Which biaxial strain in the (0001) plane gives ZrHfCN (R3m) an in-plane stress of 6.50 GPa, within 1.00 GPa? To find out, we ran SevenNet-l3i5 calculations in SevenNet 0.13.0 at several settings. Only the settings -3, -1.5, +1.5 and +3 % were available for the runs.

We begin at -1.5 %, which yields -7.20 GPa. With the value too low, the choice of the next setting follows from the fact that more stretching needs more tensile stress. Accordingly, +3 % is tried next, and it yields 12.31 GPa.

Based on a linear estimate through the last two runs, the target should lie at about +1.7 %. At +1.5 %, the nearest available setting, the result is 6.48 GPa. Since this matches the target of 6.50 GPa within the tolerance, no further runs are needed.